Finding the strain along [0001] under uniaxial stress at which Bi2Te3 (R-3m) reaches a target volume per atom

At which strain along [0001] under uniaxial stress does the volume per atom of Bi2Te3 (R-3m) reach 35.434 Å³, within 0.020 Å³? Calculations with PET-MAD-S 1.6+D3(BJ) in UPET 0.3.1 are used to find it. Only the settings 0, +0.8, +1.6 and +2.4 % are available for runs.

Starting at 0 % gives 34.993 Å³. The current value is too low. Since stretching a crystal usually gives it more volume, the next run uses +0.8 %, which gives 35.151 Å³. The last two results, joined by a straight line, reach the target at about +2.23 %. At +2.4 %, the nearest available setting, the result is 35.446 Å³. This meets the target: +2.4 % gives 35.446 Å³.